Target: a density of 8.70 g/cm³ (within 0.10 g/cm³) among 10 crystals that contain palladium. Candidates are calculated one at a time with PBE using VASP. Known values of mean atomic mass for all candidates:

| candidate | structure | mean atomic mass (u) |
|---|---|---|
| Co2Pd | CdI2 type | 74.76 |
| TiPd3 | Cu3Au type | 91.78 |
| Nb4Pd3P8 | P-4m2 | 62.58 |
| Mg2AgPd | P4/mmm | 65.72 |
| FeCoPd2 | Cm | 81.90 |
| CoPdSiGe | Pmn2_1 | 66.52 |
| Pd2BiAs | P-6m2 | 124.19 |
| Mg4ZnPd | C2/m | 44.84 |
| Ni3PdSi4 | Pmc2_1 | 49.35 |
| LiCuPd2 | Heusler | 70.83 |

Earlier results for crystals that contain palladium show that those with a higher mean atomic mass mostly have a higher density. This trend guides the choice of candidates, and it applies only to crystals that contain palladium. The first candidate is TiPd3, with a density of 10.10 g/cm³. Too high: the search moves to a lower mean atomic mass, choosing FeCoPd2 (81.90 u). The result is 9.98 g/cm³. The next candidate, CoPdSiGe, has a lower mean atomic mass of 66.52 u and gives 7.83 g/cm³. A straight line through the last two results puts the target at a mean atomic mass of about 72.74 u. LiCuPd2 comes nearest among those left (70.83 u) and gives 8.67 g/cm³. This crystal is the one that was looked for. No further candidates are checked.